## Screening crystals of space group P3m1 by mean nearest-neighbour distance

Which of 16 crystals of space group P3m1 has a mean nearest-neighbour distance of 2.462 Å, within 0.030 Å? We calculate the mean nearest-neighbour distance with SevenNet-0+D3(BJ) in SevenNet, one candidate after another. We start from the known mean atomic mass of the candidates, listed below.

\begin{tabular}{lr}
\hline
candidate & mean atomic mass (u) \\
\hline
CdHg2Se3 & 125.1 \\
YScInN3 & 48.5 \\
Ga2In2TeSe3 & 91.7 \\
Mg2ZnCdS4 & 44.3 \\
WSeS & 98.3 \\
MgSnN2 & 42.8 \\
CdHg2Te3 & 149.4 \\
LaYO3 & 55.2 \\
MgZn3O4 & 35.6 \\
MgZnO2 & 30.4 \\
AlGa3In2P6 & 54.3 \\
GaInSe2 & 85.6 \\
Ga3SbAs2 & 80.1 \\
GaInP2 & 61.6 \\
CdHg2S3 & 101.6 \\
Cd2H2BrClO2 & 46.8 \\
\hline
\end{tabular}

Earlier results establish a rule that holds for crystals of space group P3m1: the mean atomic mass and the mean nearest-neighbour distance mostly rise together. This rule steers the search.

Our first calculation, for GaInP2, gives a mean nearest-neighbour distance of 2.409 Å. The value falls short of the target, so we move to Ga3SbAs2, whose mean atomic mass of 80.1 u is higher. It gives 2.477 Å. The result matches the target within the tolerance, which identifies this crystal as the one sought.